We look for the crystal among 9 crystals that contain titanium whose transverse speed of sound is 5.9 km/s, within 0.1 km/s, and calculate the transverse speed of sound of one candidate at a time with PET-OMat-S in UPET 0.3.1. For each candidate, earlier calculations already provide the volume per atom. The following table summarises these values.

```
candidate          volume per atom (Å³)
TiNb4CN4 (R3m)                     10.9
Ti3Al2Cu (P2/m)                    15.5
TiMnZnPb (Pmm2)                    17.9
Ti2NbMoSi8 (Pmm2)                  14.5
Zr2Ti2VN5 (Imm2)                   10.6
Ti6NbCrC4 (P-6m2)                  12.6
ScTiN2 (P-3m1)                     10.5
TiTaC (R3m)                        13.6
TiNbAsC (R3m)                      14.1
```

The choice follows a trend from earlier results for crystals that contain titanium: those with a larger volume per atom mostly have a lower transverse speed of sound.

A calculation for Ti3Al2Cu, the first candidate, yields 3.2 km/s.

Since the value is too low, the search moves to Zr2Ti2VN5, whose volume per atom is smaller at 10.6 Å³. Its result is 4.3 km/s.

That is too low, so the next candidate has a smaller volume per atom: ScTiN2, at 10.5 Å³. It gives 5.9 km/s.

With this result, the search has found the crystal it looks for.